Exercise: finding a target lattice parameter a among crystals with the Heusler structure

The task is to find, among 16 crystals with the Heusler structure, one with a lattice parameter a of 6.2358 Å within 0.0500 Å. Candidates are calculated one after another using r2SCAN+rVV10 in the unnamed code. The table below lists the mean atomic mass of each candidate, which is already known.

| candidate | mean atomic mass (u) |
|---|---|
| AlFeCo2 | 50.2 |
| MnNi2Sn | 72.8 |
| AlNiCu2 | 53.2 |
| LiPd2Sn | 84.6 |
| TmInAu2 | 169.4 |
| MnRh2Sn | 94.9 |
| AgPd2Sn | 109.9 |
| LuMnRh2 | 108.9 |
| TiFe2Si | 46.9 |
| TaAlFe2 | 79.9 |
| TiMnRh2 | 77.2 |
| Al2CuIr | 77.4 |
| MnAg2Sn | 97.3 |
| NiCu2Sb | 76.9 |
| Li2TmIn | 74.4 |
| AlOs2Mo | 125.8 |

For crystals with the Heusler structure, previous calculations suggest that the mean atomic mass and the lattice parameter a tend to rise together. We choose the next candidate on that basis.

For TmInAu2, the first candidate, the calculated lattice parameter a is 6.8946 Å. The value lies above the target, and the next choice is therefore AgPd2Sn, with a lower mean atomic mass of 109.9 u. Its result is 6.4107 Å. A straight line through the last two results puts the target at a mean atomic mass of about 88.4 u. Of the remaining candidates, LiPd2Sn comes nearest (84.6 u), and it gives 6.2669 Å. As this falls within the tolerance, the search ends with this crystal, after three runs in total.